### Finding the share of P replaced by As that gives Al3Ga2InP6 (Cm) the volume per atom we want

So, for Al3Ga2InP6 (Cm): which share of P replaced by As brings its volume per atom to 21.885 Å³, to within 0.100 Å³? We'll work it out with MACE-MPA-0+D3(BJ), using MACE. We can only run it at 0, 33.3, 66.7, 83.3 and 100 %, so those are the settings to pick from.

Our first run is at 100 %, and it comes out at 23.662 Å³. Too high on the first try, and that was at the end of the range, so there is nothing further in that direction. We go to 66.7 %, which comes out at 22.730 Å³. A linear estimate based on the last two runs says about 37 %. The nearest setting we have is 33.3 %, giving 21.871 Å³. That's within the tolerance of the target, so we can stop here.